# Matching a required band gap within a set of crystals that contain tin

Using VASP at the MS2 level, I search 13 crystals that contain tin for a band gap of 0.70 eV, with a tolerance of 0.10 eV, calculating one candidate at a time. For the crystal structures, I relied on a prior relaxation performed with PBE.

The mean atomic mass is already known for every candidate and is listed below.

```
candidate    structure  mean atomic mass (u)
Cr3SnN           Pm-3m                 57.74
SnC        zinc blende                 65.36
AuSn         NiAs type                157.84
Ti2WSnS8          C2/m                 54.56
Sr2ZrSnO6         I4/m                 48.12
SiSn3            P-4m2                 96.05
Si2Sn             C2/m                 58.29
ZrTiSn2O6         P4mm                 47.25
MnGaNiSn         F-43m                 75.52
K2SnCl6         P4/mnc                 45.51
ZnSnO3             R-3                 46.42
SiSnPbC           P3m1                 91.50
ZrSi2SnO8           P1                 32.84
```

Among crystals that contain tin, a higher mean atomic mass has mostly gone with a smaller band gap in earlier results, and I rely on this to choose among the candidates.

A first calculation for K2SnCl6 yields 3.22 eV. Since the value is too high, the next candidate should have a higher mean atomic mass. I take SiSn3 (96.05 u), which yields 0.00 eV. A straight line through the last two results puts the target at a mean atomic mass of about 85.06 u. Of the remaining candidates, SiSnPbC (91.50 u) comes closest and gives 0.00 eV. With the result below the target, I move to MnGaNiSn, whose mean atomic mass of 75.52 u is lower. The calculation gives 0.00 eV. The value lies below the target, so I select Si2Sn, with a lower mean atomic mass of 58.29 u. I find 0.66 eV. This crystal matches the target of 0.70 eV within the tolerance, so it is the one I was looking for. The search took five runs.